# Matching a required bulk modulus within a set of crystals that contain barium

The search covers 10 crystals that contain barium and stops at one whose bulk modulus is 101.8 GPa, within 5.0 GPa. Calculations use MACE-MPA-0 in MACE 0.3.16, one candidate per run.

Values of the formation energy, known from earlier calculations, are available for every candidate:

<table>
<tr><th>candidate</th><th>formation energy (eV/atom)</th></tr>
<tr><td>BaZrPI (R3m)</td><td>-1.0535</td></tr>
<tr><td>Ba2YNbO6 (Fm-3m)</td><td>-3.1917</td></tr>
<tr><td>Ba2TiRuO6 (Fm-3m)</td><td>-2.5686</td></tr>
<tr><td>BaH2 (Pnma)</td><td>-0.5644</td></tr>
<tr><td>BaSnSeO2 (P4/mmm)</td><td>-1.5473</td></tr>
<tr><td>Ba2RuPbO6 (P4/mmm)</td><td>-1.8271</td></tr>
<tr><td>BaNbPO2 (P4/mmm)</td><td>-1.9594</td></tr>
<tr><td>Ba3Nb2SnO9 (P4/mmm)</td><td>-2.7212</td></tr>
<tr><td>Ba4Zr5PbO15 (P4/mmm)</td><td>-3.2122</td></tr>
<tr><td>BaNaNbSnO6 (F-43m)</td><td>-2.4461</td></tr>
</table>

Among crystals that contain barium, a higher formation energy mostly goes with a lower bulk modulus, according to earlier results. This guides the choice of candidates.

Calculation of Ba3Nb2SnO9 comes first and gives 130.2 GPa. With the value too high, BaNaNbSnO6 follows, with a higher formation energy of -2.4461 eV/atom. It yields 146.1 GPa. The rule of thumb fails for BaNaNbSnO6, whose result is further from the target. Other factors besides formation energy play a part, and the search continues. To lower the result, the search moves to a higher formation energy, choosing BaSnSeO2 (-1.5473 eV/atom). Its result is 74.5 GPa. Drawing a straight line through the last two results places the target near a formation energy of -1.8900 eV/atom. Next is Ba2RuPbO6 (-1.8271 eV/atom), which gives 100.3 GPa. This crystal meets the target of 101.8 GPa, found after four runs.